Calculations with PBEsol, run in VASP 6.6.1, are used here to find the strain along [11-20] under uniaxial stress that brings the volume per atom of Te (P3_221) to 31.78 Å³ within 0.02 Å³. Not every setting is open to calculation. Runs can be carried out at -1.6, -0.8, 0, +0.8 and +1.6 % only.

At 0 %, the starting point, the result is 32.02 Å³.

The result so far is too high, and physics points the way: stretching a crystal usually gives it more volume. Moving accordingly to −1.6 % gives 31.78 Å³. Close enough: the search is complete.